Search for the pressure at which MgZnPI (P3m1) reaches a set lattice parameter c

The question is at which pressure the lattice parameter c of MgZnPI (P3m1) reaches 6.4380 Å, within 0.0600 Å. I answer it with PBEsol calculations in VASP 6.6.1. The set of settings I can compute is fixed to 0, 2, 4 and 8 GPa, and no other setting can be checked.

I start at 0 GPa. The result is 7.0239 Å. So far the value is too high. It is known that pressure usually shortens the lattice parameters. I therefore choose 2 GPa as the next setting and obtain 6.7912 Å. The linear estimate from the last two runs is about 5.0 GPa. The closest setting is 4 GPa. It gives 6.5998 Å. The direction was right, but the step too short. At 8 GPa, further on, the result is 6.2894 Å. Between 4 GPa and 8 GPa there is no further setting to try, and the target of 6.4380 Å falls between their results. Neither is within the tolerance. Closest: 8 GPa, giving 6.2894 Å. Linear estimate for the target: about 6.1 GPa.